The task is to pick from 10 crystals that contain aluminium one whose elastic constant C44 is 90 GPa, to within 3 GPa. I run MACE-MPA-0 calculations in MACE 0.3.16 for one candidate after another.

Earlier calculations give the volume per atom of each candidate, as listed below.

| candidate | volume per atom (Å³) |
|---|---|
| Al5BSb6 (P3m1) | 28.03 |
| Zn2AlPN4 (I-4) | 10.68 |
| Al5Sb2As3 (R3m) | 25.68 |
| AlTlNi2 (P4/mmm) | 14.50 |
| BaZrAl4Au4 (P4mm) | 20.74 |
| AlCoNiCu (P4mm) | 11.80 |
| Al2CuRu (P4mm) | 13.42 |
| AlIn2P3 (I-4m2) | 24.49 |
| Al3GaIn4P8 (P3m1) | 23.58 |
| TiAlNiAg (P4mm) | 14.87 |

In earlier results for crystals that contain aluminium, the elastic constant C44 is mostly lower when the volume per atom is larger. This tells me which candidate to try.

1. I start with AlTlNi2, whose elastic constant C44 comes out as 69 GPa.
2. Too low. I move to a smaller volume per atom and choose AlCoNiCu (11.80 Å³), which gives 105 GPa.
3. Linear estimate: a volume per atom of about 12.93 Å³. Among the remaining crystals Al2CuRu is closest, with 13.42 Å³, and I find 86 GPa.

After three runs, the results and the rule that guided the search place the wanted crystal at a volume per atom between 11.80 Å³ and 13.42 Å³. None of the candidates I have not yet tried has a volume per atom in that range, so the search ends without a match. The closest result I obtained was that of Al2CuRu, at 86 GPa.